At which biaxial strain in the (11-20) plane does GaAlN2 (R3m) have a volume per atom of 11.081 Å³, within 0.030 Å³? To find out, we run PET-MAD-S 1.6 calculations in UPET 0.3.1 at several settings. Here the available settings are 0, +1, +2 and +3 %, and results exist for no others.

A first calculation at +2 % yields 11.250 Å³. We know that stretching a crystal usually gives it more volume. With the value so far too high, this tells us to continue with +1 %, and that run yields 11.078 Å³. This meets the target of 11.081 Å³ within the tolerance, which ends the search. By interpolation between the runs, the exact target of 11.081 Å³ corresponds to about +1.02 %.